### Searching crystals that contain ruthenium for a wanted maximum atomic spin moment

From 9 crystals that contain ruthenium, find one with a maximum atomic spin moment of 2.393 μB, to within 0.100 μB. Candidates are calculated singly with r2SCAN in Quantum ESPRESSO 7.5. The crystal structures were relaxed beforehand with another method, PBE.

From earlier calculations, the candidates have the densities of states near the Fermi level shown in the table.

```
candidate	structure	DOS within 0.2 eV of the Fermi level (states/eV per atom)
CoRu	CsCl type	0.582
CoNiPtRu	Pmmm	0.441
MnCoNiRu	Pmmm	1.070
Ba2TaRuO6	Fm-3m	0.337
CoRu	P-3m1	0.971
Ba2TiRuO6	Fm-3m	0.222
CoNiPdRu	Pmmm	0.440
RuH3	R-3c	0.253
Mn6PdRuN2	P4/mmm	0.733
```

Earlier results for crystals that contain ruthenium show that those with a higher density of states near the Fermi level mostly have a larger maximum atomic spin moment. This guides the choice of the next candidate. First comes Mn6PdRuN2. Its maximum atomic spin moment is 3.361 μB. Too high. Next is CoNiPtRu, chosen for its lower density of states near the Fermi level of 0.441 states/eV per atom, and it gives 2.249 μB. Below the target: a higher density of states near the Fermi level is needed, and CoRu (CsCl type), at 0.582 states/eV per atom, gives 2.324 μB. Here the crystal meets the target of 2.393 μB, and no further candidates need checking.